## Finding a crystal with a target elastic constant C44 among crystals that contain antimony

The question is which of 15 crystals that contain antimony has an elastic constant C44 of 63.5 GPa, within 2.0 GPa. The elastic constant C44 was calculated for one candidate at a time, with r2SCAN in GPAW 26.7.0.

For each candidate, the volume per atom from earlier calculations is as follows.

```
candidate              volume per atom (Å³)
NbFeSb (half-Heusler)                 17.35
Na3Sb (P6_3/mmc)                      29.14
NaSnSb (P6_3mc)                       31.76
Ga2InSb2P (I-4m2)                     27.64
Li3SbTe4 (P-43m)                      39.39
In4SbP3 (P-43m)                       27.80
Mg3Sb (Cu3Au type)                    22.40
YPdSb (half-Heusler)                  23.70
Ga2InSb2As (I-4m2)                    28.61
GaAlSb2 (R3m)                         29.05
Al4SbAsP2 (P-42m)                     23.18
Ga4SbAs3 (P-43m)                      24.29
Al4SbP3 (P-43m)                       22.56
LuNiSb (half-Heusler)                 20.08
NaLi5Sb2 (P3m1)                       21.44
```

Among crystals that contain antimony, a larger volume per atom has generally gone together with a lower elastic constant C44 in earlier results. The selection here is guided accordingly. Starting with Mg3Sb, the result is 23.2 GPa. Since the result is below the target, I chose a crystal with a smaller volume per atom, namely NbFeSb (17.35 Å³), which gave 71.6 GPa. A linear estimate from the last two points places the target near a volume per atom of 18.20 Å³. The closest remaining candidate is LuNiSb, at 20.08 Å³, which yielded 62.2 GPa. With this result, the crystal sought has been found, after three runs.